### Finding the biaxial strain in the (100) plane that gives MgZnSe2 (Cm) the wanted band gap

Using HSE06@PBE in GPAW 26.7.0, we look for the biaxial strain in the (100) plane at which MgZnSe2 (Cm) reaches a band gap of 2.77 eV, allowing 0.01 eV either way. Before these calculations, all structures were relaxed with r2SCAN. Runs can only be done at the following settings: -1.6, -0.8, 0, +0.8 and +1.6 %.

The first result, at 0 %, is 2.96 eV. The value is too high, but one run does not show the direction. We try +0.8 % next and get 2.87 eV. From a straight line through the last two points, the target should be at roughly +1.69 %. At +1.6 %, the nearest setting, we get 2.78 eV. This falls inside the tolerance, so the search is finished.